Which of these 10 crystals of space group Fd-3m has a maximum zone-centre phonon frequency without LO shift of 778.3 cm⁻¹, give or take 30.0 cm⁻¹? We go through them one by one, computing the maximum zone-centre phonon frequency without LO shift with r2SCAN in the unnamed code.

From earlier calculations we already know the mean nearest-neighbour distance of each candidate, which is listed here:

```
candidate  mean nearest-neighbour distance (Å)
ZrS2                                     2.572
La2Ti2O7                                 2.063
Ga3Te4                                   2.725
Zr3N4                                    2.136
NaIn                                     3.173
Hf3N4                                    2.111
Si3N4                                    1.803
Gd2Ti2O7                                 2.030
SnS2                                     2.578
HfS2                                     2.549
```

Earlier results for crystals of space group Fd-3m show that a larger mean nearest-neighbour distance mostly goes with a lower maximum zone-centre phonon frequency without LO shift, and we use that to pick the next candidate. Our first pick is Ga3Te4. It comes out at 181.7 cm⁻¹. The value is too low. The next choice is therefore Si3N4, which has a smaller mean nearest-neighbour distance of 1.803 Å, and its result is 981.0 cm⁻¹. Drawing a straight line through the last two points, the target should sit near a mean nearest-neighbour distance of 2.037 Å. The closest remaining candidate is Gd2Ti2O7, at 2.030 Å, which gives 767.9 cm⁻¹. With 767.9 cm⁻¹, Gd2Ti2O7 meets the target of 778.3 cm⁻¹. The search took three runs.